# Candidates for a target ionisation energy among films with (010) faces

The search covers 10 films with (010) faces. Target: an ionisation energy of 4.71 eV, tolerance 0.09 eV. Each candidate is calculated separately with LDA in SIESTA. Candidate band gaps from earlier calculations are tabulated below.

| candidate | crystal structure | film | band gap (eV) |
|---|---|---|---|
| ZrHf3O8(010) | Cmmm | 10.4 Å | 2.72 |
| Zn2SeS(010) | Pmc2_1 | 13.7 Å | 1.87 |
| Bi3SbTe4S2(010) | Cm | 8.5 Å | 0.37 |
| HfO2(010) | P2_1/c | 7.8 Å | 2.23 |
| PbTe(010) | – | 8 Å, Te at the surface | 0.54 |
| Zr2TiO6(010) | – | 8 Å, Ti at the surface | 2.37 |
| KClO3(010) | – | 11 Å, O at the surface | 4.72 |
| Zn2CdHg3Te6(010) | Cm | 6.7 Å | 1.94 |
| Pb2TeS(010) | – | 8 Å, S at the surface | 0.45 |
| TaVO5(010) | P2_1/m | 5.6 Å | 1.93 |

Guide for films with (010) faces: a larger band gap mostly means a higher ionisation energy, according to earlier results.

First run: Pb2TeS(010), giving 4.94 eV. Since the value exceeds the target, Bi3SbTe4S2(010) is chosen next for its smaller band gap of 0.37 eV. Result: 4.73 eV. This crystal is the one sought. The search is complete.